Adjusting the biaxial strain in the (0001) plane to reach a target net spin moment per atom in Mn2Sn (P6_3/mmc)

Using PBE in CP2K, I searched for the biaxial strain in the (0001) plane at which the net spin moment per atom of Mn2Sn (P6_3/mmc) equals 2.085 μB, within a tolerance of 0.005 μB. For the structures themselves, I relied on an earlier relaxation with PBEsol. Only the settings -2, -1, 0, +1 and +2 % can be run, and no values in between.

The starting point was 0 %, where the result was 2.037 μB. This value is too low. As one run does not show which way to go, I tried -1 % next, which gave 2.011 μB. On a straight line through the two latest runs, the target falls at about +1.8 %. The run at +2 %, the closest available, gave 2.083 μB. With this result the target is met within the tolerance, after three runs.